At which pressure does the minimum optical phonon frequency of GaIn3Se2S2 (P3m1) come to 29.86 cm⁻¹, within 0.70 cm⁻¹? We answer this with PBE+D3(BJ) calculations in the unnamed plane-wave code. Only the following settings can be computed: 0, 1.5, 3 and 6 GPa.

A run at 0 GPa comes first. It returns 20.16 cm⁻¹. An extreme setting was tried first. The value there is too low. Only one direction is left open. Setting 1.5 GPa is run next. It yields 26.06 cm⁻¹. The linear estimate from the last two runs is about 2.5 GPa. We run the nearest setting, 3 GPa. The result is 30.20 cm⁻¹. This matches the target of 29.86 cm⁻¹ within the tolerance. The search ends after three runs.